### Adjusting the biaxial strain in the (11-20) plane to obtain a chosen minimum direct gap for Mg2GeSnO6 (R3)

Using GPAW with PBE, runs at several settings were made to find the biaxial strain in the (11-20) plane at which the minimum direct gap of Mg2GeSnO6 (R3) is 2.34 eV, within 0.02 eV. Only the settings -2, -1, 0, +1 and +2 % were available for the runs.

At 0 %, the first calculation gives 2.48 eV. Because the value is too high and the direction is not yet known, the next run was made at -2 %, and it gives 2.63 eV.

According to a straight line through the last two points, the target lies at about +1.9 %. The nearest setting that can be used is +2 %, which gives 2.16 eV. As the target is somewhere between the results at 0 % and +2 %, a run at +1 %, between the two, was made next, and the result is 2.33 eV. This is close enough to the target of 2.34 eV, so the search ended after four runs.